This section determines the biaxial strain in the (001) plane at which TiAlNi2 (Heusler) attains an in-plane stress of 2.033 GPa, with a tolerance of 0.300 GPa. All runs use LAK in VASP 6.6.1. The available runs are limited to -1.6, -0.8, +0.8 and +1.6 %.

The search starts at −0.8 %, where the value is −1.374 GPa. At this stage the value is too low. Because more stretching needs more tensile stress, the search moves to +1.6 %. The result is 2.867 GPa. A straight line through the last two runs reaches the target at about +1.13 %. The nearest available setting is +0.8 %, and it gives 1.411 GPa. Between the neighbouring settings +0.8 % and +1.6 %, the result passes the target of 2.033 GPa. Neither setting comes within the tolerance. The closest value belongs to +0.8 % and is 1.411 GPa. An estimate by straight-line interpolation gives about +1.14 % for the target.